The task is to find the biaxial strain in the (010) plane that brings the band gap of MgGeO3 (Cmcm) to 5.12 eV, within 0.04 eV. Each run is a calculation with HSE06 in the unnamed plane-wave code. The crystal structures were relaxed beforehand with r2SCAN. Only the settings -2, -1, 0, +1 and +2 % are available for the calculations.

A first calculation at 0 % yields 4.73 eV.

The result is below the target. To learn which way the value moves, we run at +1 %. This gives 4.53 eV.

From the last two points, a straight line predicts the target at roughly −1.9 %. We choose −2 %, which is closest. The result is 5.12 eV.

This lies within the tolerance, so we are done.

The table below lists all runs described above. They appear in the order in which they were made.

```
strain (%)  band gap (eV)
0                    4.73
1                    4.53
−2                   5.12
```